## Selection of a crystal by effective hole mass from crystals of space group Cm

Among 11 crystals of space group Cm, one with an effective hole mass of 0.522 mₑ, within 0.030 mₑ, is sought. The effective hole mass is calculated for one candidate after another with LDA in SIESTA. Structures relaxed previously with r2SCAN+D3(BJ) were used for these calculations. For each candidate, the minimum direct gap from earlier calculations is shown in the table.

```
candidate	minimum direct gap (eV)
Mo4Se3S5	1.392
ZrHf2Se5S	0.634
MgSn5O6	1.282
Ga3InSe4	0.554
ZrHf2Se4S2	0.704
W5Se4S6	1.386
ZnCdBr2Cl2	3.269
Ga3In3Te2Se4	0.388
In6Se5S	0.310
Zr2Hf3SeS9	0.808
Ga2InSe3	0.481
```

The choice is guided by earlier results for crystals of space group Cm, in which those with a larger minimum direct gap mostly have a larger effective hole mass.

An effective hole mass of 0.824 mₑ is obtained for the first candidate, Mo4Se3S5.

Since the target has been exceeded, ZrHf2Se5S is chosen for its smaller minimum direct gap of 0.634 eV, and it gives 0.540 mₑ.

The target value of 0.522 mₑ is reached with this crystal, after two runs in total.